At which volume per atom does the pressure of GaAs (zinc blende) reach −3.1 GPa, within 0.3 GPa? Calculations with RPBE+D3(BJ) in VASP 6.6.1 answer this. Each candidate setting must come from this list: 21.686, 22.59, 23.041 and 23.945 Å³.

We start at 22.59 Å³ and obtain −5.6 GPa. So far the result is too low, and physics points the way: a smaller volume means a higher pressure. The search therefore tries 21.686 Å³ and obtains −3.1 GPa. That meets the target of −3.1 GPa within the tolerance, so no further runs are needed.